Search over 11 crystals of four elements. Target effective hole mass: 0.68 mₑ within 0.06 mₑ. Each candidate is a separate PBEsol calculation in GPAW 26.7.0. For each candidate, the band gap is already known from earlier calculations. The values are:

| candidate | structure | band gap (eV) |
|---|---|---|
| CaY4CdSe8 | F-43m | 1.21 |
| Mg2SiSnAs4 | I-4 | 1.03 |
| Li6IBrCl4 | Cmmm | 5.00 |
| SiGeSn2O8 | P2/m | 1.48 |
| Lu2MgTiO6 | P4/mmm | 2.09 |
| Na5AlSe2S2 | P2_1 | 2.33 |
| Ca2GeSn3O6 | Cm | 1.55 |
| Na10In2Se7S | Pm | 1.49 |
| K4Zn3CdO6 | P1 | 1.15 |
| RbMgInP2 | P-4m2 | 0.88 |
| Al5InAs2P4 | P1 | 1.34 |

Earlier results for crystals of four elements show a trend. Those with a larger band gap mostly have a larger effective hole mass. This guides the choice of the next candidate.

Starting candidate: Mg2SiSnAs4, with 0.24 mₑ. That is too low. Next comes a crystal with a larger band gap: Ca2GeSn3O6, at 1.55 eV. It gives 2.33 mₑ. Linear estimate: band gap about 1.14 eV. Closest left: K4Zn3CdO6, at 1.15 eV. Value: 0.68 mₑ. This is the crystal the search was for. The search ends.